## Controlling the lattice parameter c of Si2GeC (P3m1) by pressure

For Si2GeC (P3m1), we seek the pressure at which the lattice parameter c comes to 5.9247 Å within 0.0009 Å, using PBEsol calculations in VASP 6.6.1. Calculations are available only at 0, 2, 4 and 6 GPa, so the answer must be chosen from these settings.

At 0 GPa, the starting point, the result is 5.9416 Å. The value so far is too high. Since pressure usually shortens the lattice parameters, the next run uses 4 GPa, which gives 5.9331 Å. Still short of the target, the search continues in the same direction at 6 GPa, which yields 5.9244 Å. With 5.9244 Å at 6 GPa, the target of 5.9247 Å is met after three runs. By interpolation, a value of precisely 5.9247 Å is expected near 5.93 GPa.